At which share of Se replaced by Te does the lattice parameter c of LiGaSe2 (P-4m2) come to 6.07 Å, within 0.02 Å? This was answered with PET-OMat-S calculations in UPET. Runs were possible only at 0, 25, 75 and 100 %.

The first run, at 100 %, gave 6.54 Å. An initial value above the target, obtained at the limit of the range, left settings on only one side to try. Next was 25 %: 6.17 Å. A linear estimate from the last two runs put the target near 5 %. The run at 0 %, the closest setting available, gave 6.07 Å. That met the target of 6.07 Å within the tolerance, which closed the search.

For reference, each run is listed below in order of execution.

| share replaced (%) | c (Å) |
|---|---|
| 100 | 6.54 |
| 25 | 6.17 |
| 0 | 6.07 |